A search for a set band gap across crystals that contain magnesium

Among 15 crystals that contain magnesium, we look for one whose band gap equals 3.6 eV within 0.2 eV. VASP calculates the band gap at the r2SCAN+rVV10 level for one candidate at a time. Before these runs, LDA relaxes each crystal structure. The following table gives the mean atomic mass of every candidate.

| candidate | mean atomic mass (u) |
|---|---|
| MgMn2Se4 (spinel) | 64.3 |
| MgGeN2 (Pna2_1) | 31.2 |
| Mg2Sc2AlGaO8 (Pm) | 25.9 |
| Cs2MgSbI (Cc) | 107.8 |
| MgZn4CdS6 (R3m) | 49.2 |
| MgScGaO4 (R3m) | 29.0 |
| MgGa5P4 (R3m) | 49.7 |
| Mg2AgAu (Heusler) | 88.4 |
| Cs2MgAsI (Ima2) | 98.4 |
| MgO (zinc blende) | 20.2 |
| MgO (P4_2/mnm) | 20.2 |
| MgMn2S4 (spinel) | 37.5 |
| Mg4Sb2Se (P4/mmm) | 60.0 |
| Cs4Mg2SbAsI2 (Cm) | 103.1 |
| Mg2AsBr (R3m) | 50.9 |

Among crystals that contain magnesium, those with a higher mean atomic mass mostly have a smaller band gap, according to earlier results. We use this to choose the next candidate.

First, Cs2MgAsI yields 1.6 eV. The result falls short of the target. We move to a lower mean atomic mass and take MgMn2Se4 (64.3 u), which yields 0.0 eV. Against expectation, MgMn2Se4 shifts the result away from the target. We conclude that mean atomic mass alone does not control it and continue. To raise the value, we pick a crystal with a lower mean atomic mass, MgO (zinc blende) at 20.2 u. It gives 4.4 eV. A straight line through the last two results puts the target at a mean atomic mass of about 28.2 u. The closest remaining candidate is MgScGaO4, at 29.0 u, and it gives 4.0 eV. A linear estimate places the target at about 37.8 u in mean atomic mass, so we run MgMn2S4, whose mean atomic mass of 37.5 u is nearest. The result is 0.0 eV. From the last two results, a linear estimate gives a mean atomic mass of about 29.9 u. The closest candidate left is MgGeN2 (31.2 u), which gives 3.5 eV. The result lies within the tolerance, so this is the crystal we look for, found after six runs.